**Solution sheet: biaxial strain in the (010) plane and the volume per atom of WMo3S8 (Imm2)**

At which biaxial strain in the (010) plane does the volume per atom of WMo3S8 (Imm2) reach 17.29 Å³, within 0.02 Å³? Calculations with LDA in SIESTA answer this. We can run the calculation at 0, +0.5, +1 and +1.5 % only.

Start at 0 %. The result is 16.89 Å³. The current value is too low. Physics tells us that stretching a crystal usually gives it more volume. This points to +0.5 %, which gives 17.03 Å³. A straight line through the last two runs reaches the target at about +1.43 %. The nearest available setting is +1.5 %. It gives 17.30 Å³. This is within the tolerance of the target value. We stop here after three runs.